### B5As2P3 (R3m): biaxial strain in the (0001) plane needed for a given volume per atom

Target: volume per atom of 12.587 Å³ for B5As2P3 (R3m), within 0.030 Å³. Setting to vary: biaxial strain in the (0001) plane. Calculations with PBEsol in Quantum ESPRESSO. We can compute at 0, +1, +2 and +3 % and at no other settings.

First run at +3 %: 13.052 Å³. The result is too high. From physics, stretching a crystal usually gives it more volume. So the search goes to +2 %. It gives 12.825 Å³.

A line through the last two points hits the target near +1.0 %. Closest option is +1 %. Got 12.602 Å³. This meets the target of 12.587 Å³. Done after three runs.